For Li2TaNbO6 (R3), we look for the biaxial strain in the (0001) plane that gives a strain normal to the plane of -0.6 %, accepting a deviation of 0.1 %. The runs are done with SIESTA at the LDA level. In this protocol, the allowed settings are fixed to -1.6, -0.8, +0.8 and +1.6 %. Intermediate settings cannot be run.

The first run, at -1.6 %, gives 1.1 %. Known from physics: a crystal that is stretched in a plane usually gets thinner across it. With the current value too high, the search moves to -0.8 % and obtains 0.5 %. A straight line through the last two runs reaches the target at about +0.67 %. The nearest available setting is +0.8 %, which gives -0.5 %. With this, the target of -0.6 % is met within the tolerance, and the search stops.